At what biaxial strain in the (001) plane does CdSe (zinc blende) have a minimum direct gap of 0.467 eV, within 0.008 eV? vdW-DF-cx runs in SIESTA 5.4.2 are used to find out. Runs are possible only at 0, +0.8, +1.6 and +2.4 %.

Run one: 0 %, giving 0.615 eV. Already at an end of the range, the first run gave a value that is too high. That leaves settings on one side only. Next is +0.8 %, which gives 0.562 eV.

By a linear estimate, the target lies near +2.23 %. The next run uses the nearest setting, +2.4 %, and returns 0.464 eV. Here the search ends, since the result is within the tolerance.